Which of 13 films with (010) faces has a minimum direct gap of 2.5 eV, within 0.1 eV? The minimum direct gap is calculated with PBE in VASP, one candidate at a time.

From earlier calculations, the mean nearest-neighbour distance is known for each candidate. The values are:

| candidate | crystal structure | film | mean nearest-neighbour distance (Å) |
|---|---|---|---|
| TlAgSe(010) | Pnma | 7.0 Å | 2.73 |
| GeSn2Te2Se(010) | P2_1/m | 8.7 Å | 2.81 |
| CuSbS2(010) | Pnma | 3.8 Å | 2.28 |
| HfSnO4(010) | Cmmm | 6.9 Å | 2.01 |
| ZnCd2Te2S(010) | Cm | 6.6 Å | 2.51 |
| BiSI(010) | Pnma | 6.2 Å | 2.73 |
| GaIn2Sb3(010) | Imm2 | 13.8 Å | 2.76 |
| ZnCdO2(010) | Pmc2_1 | 12.1 Å | 2.03 |
| Zn4CdTeS4(010) | R3m | 4.0 Å | 2.33 |
| ZnAs(010) | Pbca | 7.3 Å | 2.46 |
| Al2GaAs2P(010) | Imm2 | 12.0 Å | 2.41 |
| AlGa2N3(010) | Imm2 | 19.1 Å | 1.91 |
| AlGa2As2P(010) | Imm2 | 12.0 Å | 2.41 |

Among films with (010) faces, a larger mean nearest-neighbour distance has mostly gone with a smaller minimum direct gap in earlier results. The search uses this as a guide. The search starts with BiSI(010), which gives 1.6 eV. Too low. A crystal with a smaller mean nearest-neighbour distance is chosen, Zn4CdTeS4(010) (2.33 Å), and gives 2.5 eV. This crystal is the one sought, and the search stops after two runs.